Among 11 crystals that contain indium, one with a maximum zone-centre phonon frequency without LO shift of 103 cm⁻¹ ± 20 cm⁻¹ is to be found. r2SCAN calculations in VASP 6.6.1 are made for one candidate at a time.

For reference, volume per atom is listed below for all candidates, taken from calculations made earlier.

```
candidate             volume per atom (Å³)
TiIn (P4/mmm)                        18.97
HfInFeCo (F-43m)                     14.70
In2Pb (antifluorite)                 32.79
In3Sb2As (Imm2)                      32.88
AlInAu6 (P4/mmm)                     17.64
Al2Ga3InN6 (P-4m2)                   11.70
InAs (rock salt)                     22.96
GaIn3Sb2AsP (Pmm2)                   29.49
InP2BrO4 (P4/mmm)                    13.10
Y2AlInN4 (P2/m)                      12.57
In7Au4Sb (P-43m)                     24.14
```

The candidates were chosen with the help of a trend seen in earlier results for crystals that contain indium: where the volume per atom is larger, the maximum zone-centre phonon frequency without LO shift is mostly lower.

The search is started with AlInAu6. Its maximum zone-centre phonon frequency without LO shift is found to be 186 cm⁻¹. The value lies above the target, and a candidate with a larger volume per atom is taken: TiIn (18.97 Å³), which gives 236 cm⁻¹. Against the rule of thumb, TiIn led further from the target, which shows that more than the volume per atom matters. The search is continued nonetheless. With the result above the target, InAs is calculated next, as its volume per atom of 22.96 Å³ is larger. This yields 113 cm⁻¹. This crystal is therefore the one that was sought, and the search ends after three runs.